Matching a required mean nearest-neighbour distance within crystals of space group Pm-3m

Among 10 crystals of space group Pm-3m, a mean nearest-neighbour distance of 2.55 Å, within 0.03 Å, is sought. Each candidate is calculated in turn with TPSS in VASP 6.6.1.

For all candidates the mean atomic mass is known and listed below.

```
candidate  mean atomic mass (u)
SnPb3Se4                  132.0
Ti3AlGe                    48.6
Sc4CN3                     29.2
Na4IBr3                    57.3
Ca3GaO                     41.2
Sn3PbSe4                  109.9
HfIn3N4                    72.4
Sr3GaO                     69.7
La3InN                    109.1
Ba3GaO                     99.5
```

For crystals of space group Pm-3m, earlier results link a higher mean atomic mass to a larger mean nearest-neighbour distance in most cases. The choice follows this rule.

Starting with Sc4CN3 gives a mean nearest-neighbour distance of 2.28 Å. The value lies below the target, so Na4IBr3 is chosen for its higher mean atomic mass, 57.3 u. It yields 3.08 Å. Drawing a straight line through the two most recent results points to a mean atomic mass of roughly 38.7 u. Among the candidates left, Ca3GaO lies closest, at 41.2 u, and its calculation returned 2.60 Å. The search found no match. By the results and the search rule, the wanted crystal should have a mean atomic mass from 29.2 u to 41.2 u, and no untried candidate lies in that range. The closest result was 2.60 Å, for Ca3GaO.